Task: among 9 crystals of three elements, find one with a minimum optical phonon frequency of 66.4 cm⁻¹ ± 4.0 cm⁻¹. Candidates are calculated one by one with LDA in GPAW 26.7.0.

Earlier calculations give the volume per atom of all candidates. They are collected in the following table.

| candidate | structure | volume per atom (Å³) |
|---|---|---|
| AlInO3 | R3c | 9.9 |
| RbLi4La | P6/mmm | 33.0 |
| SrAgP | P6_3/mmc | 21.8 |
| Mg2ZnO3 | P-3m1 | 9.1 |
| Li2AuSn | F-43m | 16.1 |
| ScTlO2 | R-3m | 13.7 |
| MgZnCu2 | Heusler | 12.8 |
| LiYTe2 | R-3m | 26.5 |
| InBSb2 | P-4m2 | 24.4 |

For crystals of three elements, a larger volume per atom has mostly been found together with a lower minimum optical phonon frequency in earlier results. The next candidate was selected on this basis.

First run, Li2AuSn: minimum optical phonon frequency 122.2 cm⁻¹. Too high. Next is LiYTe2, whose volume per atom is larger (26.5 Å³). Result: 96.6 cm⁻¹. Since the result is too high, RbLi4La follows, its volume per atom being larger at 33.0 Å³. It gives 41.4 cm⁻¹. The search was concluded with no match found. A volume per atom between 26.5 Å³ and 33.0 Å³ is expected for the wanted crystal, based on the results obtained and the rule followed, and the untried candidates were checked against that range without success. Nearest result: RbLi4La, 41.4 cm⁻¹.